**Adjusting the pressure until Li2Te (antifluorite) has the required electronic permittivity**

The question is which pressure gives Li2Te (antifluorite) an electronic permittivity of 5.165, to within 0.010. I answered it with PBEsol calculations in the unnamed plane-wave code. Runs are only available at 0, 2, 4 and 6 GPa.

I started at 0 GPa and got 5.069. 4 GPa comes next, because the first run sat at the limit of the settings and fell short, leaving only one side. It gives 5.254.

A linear estimate from the last two runs points to about 2.1 GPa, so I ran the nearest setting, 2 GPa: 5.166. That is within the tolerance, so the search stops here.

The runs described above, in order:

```
pressure (GPa)  electronic relative permittivity
0                                          5.069
4                                          5.254
2                                          5.166
```